Finding the strain along [010] under uniaxial stress that gives GaInSbAs (Pmm2) a target mean nearest-neighbour distance

Problem: find the strain along [010] under uniaxial stress for which the mean nearest-neighbour distance of GaInSbAs (Pmm2) is 2.6176 Å, within 0.0006 Å. Method: calculations with PET-OMat-S, carried out in UPET. Only the settings -2.25, -1.5, -0.75 and 0 % are available for the runs, so the answer has to be one of these.

The first run, at 0 %, gives 2.6256 Å. The value so far is too high. Since stretching a crystal usually moves its atoms apart, the next setting to try is -1.5 %, which gives 2.6193 Å. A linear estimate based on the last two runs gives about -1.90 %. Running at the nearest setting, -2.25 %, yields 2.6162 Å. The closest result is the one for -2.25 %, at 2.6162 Å, but it is still outside the tolerance. The target of 2.6176 Å lies between the results for the neighbouring settings -2.25 % and -1.5 %, and a straight line between those two results reaches it at about -1.91 %.